The aim is to find the pressure that brings the longitudinal speed of sound of TiC (rock salt) to 10.179 km/s, within 0.020 km/s. This is done by a sequence of calculations with PBEsol in Quantum ESPRESSO. The settings open to calculation are restricted to 0, 3, 6 and 12 GPa.

A first calculation is made at 3 GPa, giving 10.302 km/s.
This value is too high. Since a single run does not show in which direction to proceed, a second run is made at 12 GPa. It gives 10.646 km/s.
From a straight line through the two most recent results, the target is expected at about -0.2 GPa. At 0 GPa, the closest setting available, 10.178 km/s is obtained.
Since this falls within the tolerance, the search is complete, three runs having been made.